Finding the strain along [001] under uniaxial stress that gives HfSnO4 (Cmmm) a chosen uniaxial stress

This example asks at which strain along [001] under uniaxial stress the uniaxial stress of HfSnO4 (Cmmm) equals 8.11 GPa, to within 0.80 GPa. We answer it by calculations in UPET with PET-MAD-S 1.6+D3(BJ). Calculations are available only at the following settings: -2.4, -1.2, +1.2 and +2.4 %.

A first run at −1.2 % yields −4.26 GPa. The value so far is too low. Since more stretching needs more tensile stress, the next setting should lie on the side this indicates, so we try +1.2 %. It gives 3.98 GPa. Taking the last two runs and joining them with a straight line, we expect the target at roughly +2.4 %. The closest available setting, +2.4 %, gives 7.84 GPa. The result lies within the tolerance, so no further runs are needed.